Finding the biaxial strain in the (001) plane that gives HfTiB2 (P2_1/m) its target in-plane stress

At which biaxial strain in the (001) plane does the in-plane stress of HfTiB2 (P2_1/m) hit 2.19 GPa, within 0.40 GPa? We find out by running PET-OMat-S calculations in UPET. The choice is restricted to the settings we can actually run, which are -1, -0.5, +0.5 and +1 %.

We start at -0.5 % and get -2.18 GPa.

So far the result is too low. We know that more stretching needs more tensile stress, so that points to +0.5 % as the next setting. It gives 2.08 GPa. That result is within the tolerance, which wraps up the search after two runs.